In this exercise we ask at which shear strain between [100] and [001] the mean nearest-neighbour distance of Cr2AgBiO8 (I-4) reaches 1.7915 Å, within 0.0008 Å. We answer it with PBEsol calculations in VASP 6.6.1. For this exercise, a calculation can be done at 0, +1.8, +3.6 and +5.4 %, but not in between or beyond these values.

Run one is at +1.8 % and yields 1.7870 Å. We are below the target and need a second point to find the direction. At +3.6 %, the result is 1.7819 Å.

Using a linear estimate through the last two points gives about +0.2 %. The nearest setting is 0 %, and there the value is 1.7920 Å. That is within the tolerance of the target, so no further runs are needed.